Task: tune the pressure until Si4GeSnO12 (C2) has a lattice parameter a of 8.6317 Å, within 0.0300 Å. All runs are PBEsol in VASP. The available settings are limited to 0, 2, 4 and 8 GPa, and the answer must be sought among these.

Run 1 at 0 GPa gives 8.8801 Å. 2 GPa is the next setting to try, since the current value is too high and pressure usually shortens the lattice parameters. It comes out at 8.6927 Å.

The last step helped but didn't reach the target. Next, 4 GPa, with 8.5339 Å. Neither 2 GPa nor 4 GPa gets within the tolerance of the target, although 8.6317 Å lies between their results and the two settings are neighbours. The nearer one is 2 GPa, with 8.6927 Å. A straight line through both results crosses 8.6317 Å at about 2.8 GPa.